# Biaxial strain in the (100) plane needed for a chosen band gap in La4Y2O9 (C2/m)

We look for the biaxial strain in the (100) plane at which La4Y2O9 (C2/m) has a band gap of 3.922 eV. A deviation of up to 0.007 eV is accepted. Each run is an RPBE calculation with SIESTA 5.4.2. The crystal structures were relaxed beforehand with r2SCAN. The list of possible settings is fixed: -2.25, -1.5, -0.75 and 0 %. Runs at other settings are not possible.

The first run, at 0 %, gives 3.963 eV. Run one sat at the edge of the available settings. The value it gave was too high. So the search can only move one way from here. Next up is −1.5 %, which gives 3.872 eV.

A straight line through the last two runs reaches the target at about −0.68 %. The nearest available setting is −0.75 %, which gives 3.922 eV. This matches 3.922 eV within the tolerance. No further runs are needed.